Target: a minimum direct gap of 0.551 eV, within 0.070 eV, among 11 crystals that contain aluminium. Each candidate is calculated in turn with revPBE in GPAW 26.7.0. Structural relaxation preceded these calculations and was done with PBEsol.

For all candidates, the mean atomic mass is known beforehand:

\begin{tabular}{lrr}
\hline
candidate & structure & mean atomic mass (u) \\
\hline
LaAlO3 & P3m1 & 42.78 \\
Al3AsP2 & P3m1 & 36.30 \\
YScAl2O6 & P4/mmm & 28.38 \\
AlInBN3 & Cm & 32.44 \\
AlGa2SbP2 & Imm2 & 58.36 \\
AlGa6InN8 & Pm & 42.01 \\
TaNbAl2S8 & C2 & 48.69 \\
BaZrAl2O6 & P4/mmm & 37.85 \\
AlGa4InN6 & P3m1 & 42.06 \\
YAl2InO6 & R32 & 35.37 \\
AlGaSbP & R3m & 62.36 \\
\hline
\end{tabular}

Among crystals that contain aluminium, a higher mean atomic mass has mostly gone with a smaller minimum direct gap in earlier results. The search uses this as a guide. We start with AlInBN3, which gives 1.796 eV. Since the value exceeds the target, TaNbAl2S8 follows, with a higher mean atomic mass (48.69 u) and a result of 1.544 eV. To lower the result, AlGaSbP is chosen for its higher mean atomic mass of 62.36 u. It gives 0.507 eV. This is within tolerance of the target, 0.551 eV, so this crystal is the one sought. The search took three runs.